### Finding the strain along [100] under uniaxial stress that gives Si5Ge6Sn (Pmm2) the wanted band gap

So here's the problem: for Si5Ge6Sn (Pmm2), what strain along [100] under uniaxial stress gives a band gap of 0.17 eV, to within 0.01 eV? We'll work it out with AM05 calculations in SIESTA. One thing to keep in mind: the structures were relaxed beforehand with a different method, PBEsol. Runs exist for -1.5, -1, -0.5 and 0 %. Those are the only settings we can pick from.

At -1 %, the first calculation comes out at 0.21 eV. We're above the target, and from one run we can't see which way to go. The next run, at -0.5 %, gives 0.24 eV. A linear estimate from the last two points puts the target near -1.67 %. So we go to -1.5 %, the closest available setting, and get 0.17 eV. That is within the tolerance, so the search ends here, after three runs.